We seek the strain along [001] under uniaxial stress at which ZrO2 (P4_2/nmc) has a volume per atom of 11.376 Å³, to within 0.030 Å³. The answer comes from PBEsol calculations run in Quantum ESPRESSO. Runs can be carried out at -3, -1.5, 0, +1.5 and +3 %, and at no other setting.

Starting at 0 %, the calculation returns 11.091 Å³. So far the value is too low. The relevant fact is that stretching a crystal usually gives it more volume. Accordingly, +3 % is tried next. Its result is 11.355 Å³. The target of 11.376 Å³ is thus met within the tolerance. The search ends after two runs.